## Biaxial strain in the (010) plane needed for a given volume per atom in Ga2O3 (C2/m)

Which biaxial strain in the (010) plane gives Ga2O3 (C2/m) a volume per atom of 10.8 Å³, to within 0.1 Å³? PET-OMAD-S runs in UPET settle this. Runs are possible only at the following settings: -1.5, 0, +1.5 and +3 %.

The first run, at 0 %, gives 10.6 Å³.

+1.5 % is chosen next, because the value is too low and stretching a crystal usually gives it more volume. It gives 10.8 Å³.

This matches the target of 10.8 Å³ within the tolerance, so the search ends after two runs.